Which biaxial strain in the (0001) plane brings the strain normal to the plane of Al2O3 (R-3c) to 1.140 %, within 0.100 %? The answer is sought with MACE-MPA-0+D3(BJ) in MACE 0.3.16. Calculations are available only at the following settings: -2, -1, +1 and +2 %.

The first run, at −1 %, gives 0.542 %.
The value so far is too low. Since a crystal that is stretched in a plane usually gets thinner across it, the next run moves to −2 %, which gives 1.090 %.
That falls within the tolerance, which ends the search. It took two runs in total.